For WSe2 (P6_3/mmc), the biaxial strain in the (0001) plane was sought at which the band gap equalled 0.855 eV to within 0.003 eV. The band gap was calculated with PBE+D3(BJ) using VASP. Runs were possible only at the following settings: 0, +1.2, +2.4 and +3.6 %.

The initial setting was 0 %, for which 0.863 eV was obtained. Because the opening run sat at an extreme of the range and its result exceeded the target, the search continued from the one side left open. Setting +1.2 % was tried next and yielded 0.854 eV. The value was within the tolerance, so the search concluded after two runs. From interpolation between the results, the value of 0.855 eV itself would be obtained at roughly +1.07 %.